The aim is to find which of 9 crystals of space group Cm has a band gap of 1.056 eV within 0.040 eV. Calculations with PBE in Quantum ESPRESSO treat the candidates one after the other.

The following table collects the formation energy of each candidate as obtained in earlier calculations.

```
candidate     formation energy (eV/atom)
ZrNb2MoN4                          -0.94
Cd2CuGeO4                          -0.83
SiGe2SnS5                          -0.27
GeSn3O8                            -1.40
MgZnSi2O6                          -2.30
Ba4Zn2Bi2AsP                       -0.83
BaSrMg2                            -0.02
MnFePd                              0.08
Ga3As2P                            -0.36
```

The choice of candidates follows a trend seen in earlier results for crystals of space group Cm. In these, a higher formation energy usually comes with a smaller band gap.

MnFePd comes first, with a calculated band gap of 0.000 eV.

To bring the value up, we move to Cd2CuGeO4, which has a lower formation energy (-0.83 eV/atom). Its result is 0.000 eV.

The result lies below the target, which points to GeSn3O8 with its lower formation energy of -1.40 eV/atom. It yields 0.503 eV.

A straight line through the last two results puts the target at a formation energy of about -2.03 eV/atom. Of the remaining candidates, MgZnSi2O6 comes closest (-2.30 eV/atom) and gives 3.182 eV.

The search ends here without a match. Taken together with the rule that guides the search, the results so far place the wanted crystal at a formation energy between -2.30 eV/atom and -1.40 eV/atom, yet none of the untried candidates lies in that range. The closest result is that of GeSn3O8, with 0.503 eV.